**The biaxial strain in the (0001) plane at which Y2O3 (P-3m1) attains a given density**

The biaxial strain in the (0001) plane is sought at which Y2O3 (P-3m1) has a density of 5.447 g/cm³, within 0.005 g/cm³, using calculations with PET-MAD-S 1.6 in UPET 0.3.1. Runs could be performed at 0, +0.8, +1.6 and +2.4 % and at no other settings.

The first run, at 0 %, gives 5.519 g/cm³. The value so far is too high. Since stretching a crystal usually lowers its density, the next setting is +1.6 %, which gives 5.448 g/cm³. This is close enough to the target, and two runs suffice.